For Sn2Pb3Se3S2 (R3m), the biaxial strain in the (001) plane is sought at which the in-plane stress equals −2.422 GPa to within 0.200 GPa. The runs were made in VASP 6.6.1 with PBEsol. Calculations can be carried out only at the following settings: -3, -1.5, +1.5 and +3 %.

A first run was made at +1.5 %, giving 1.138 GPa. It is known that more stretching needs more tensile stress. As the current value is too high, −3 % is chosen for the next run, and a value of −2.395 GPa is obtained. This agrees with the target of −2.422 GPa within the tolerance. The search is therefore completed, after two runs.